At which pressure does the density of Co2Ni6Si3Ge (P3m1) reach 8.398 g/cm³, within 0.020 g/cm³? We answer this with PBEsol calculations in VASP. Runs can be carried out at 0, 5, 10 and 15 GPa but not in between or beyond these settings.

The first run, at 0 GPa, gives 8.076 g/cm³. It is well established that pressure raises the density. With the current value too low, the sensible next choice is 10 GPa, and it yields 8.410 g/cm³. With the result inside the tolerance around the target of 8.398 g/cm³, the search is complete. An interpolation between the runs places the exact value of 8.398 g/cm³ at roughly 9.64 GPa.